Search over biaxial strain in the (001) plane for ThLaW2B8 (Amm2), target volume per atom 11.602 Å³ within 0.030 Å³, using r2SCAN in the unnamed code. Only -1.5, -0.75, 0, +0.75 and +1.5 % are available as settings.

Run 1, at +1.5 %, gives 11.726 Å³.

So far the value is too high. It is known that stretching a crystal usually gives it more volume, so the next run uses 0 % and gives 11.467 Å³.

The last two points, joined by a straight line, give about +0.78 %. Closest available is +0.75 %, giving 11.597 Å³.

This lies within tolerance. No further runs are needed.